# A target density of states near the Fermi level among crystals that contain titanium

We want to find, among 12 crystals that contain titanium, a crystal whose density of states near the Fermi level is 0.892 states/eV per atom, allowing 0.030 states/eV per atom. The density of states near the Fermi level is calculated for one candidate after another with PBE in Quantum ESPRESSO 7.5. The geometry of each crystal comes from an earlier relaxation with PBEsol.

The table below lists the known mean atomic mass of each candidate.

| candidate | structure | mean atomic mass (u) |
|---|---|---|
| Ti2Al3IrRu4 | P4mm | 77.32 |
| ZrHfTi2N4 | Pmm2 | 52.68 |
| TiPd2Ir | Heusler | 113.23 |
| HfTiCuBi3 | Pmm2 | 152.81 |
| ZrTiN2 | P4/mmm | 41.78 |
| TiSi2 | Cmcm | 34.68 |
| ZrHfTiN3 | I4mm | 59.93 |
| Ti3Ga | Fm-3m | 53.33 |
| TiBiO3 | R3m | 60.97 |
| ZrTiVSi3 | Amm2 | 45.71 |
| Ca2TiRuO6 | Pmm2 | 32.51 |
| HfTi3C3N | R3m | 46.52 |

For crystals that contain titanium, earlier results suggest that where the mean atomic mass is higher, the density of states near the Fermi level is mostly higher as well. That points us toward the next candidate.

First we calculate ZrTiN2 and obtain 0.407 states/eV per atom. Since the value is too low, we pick a candidate with a higher mean atomic mass. That is TiPd2Ir, at 113.23 u, which yields 0.889 states/eV per atom. With this crystal the target of 0.892 states/eV per atom is met, and the search ends after two runs.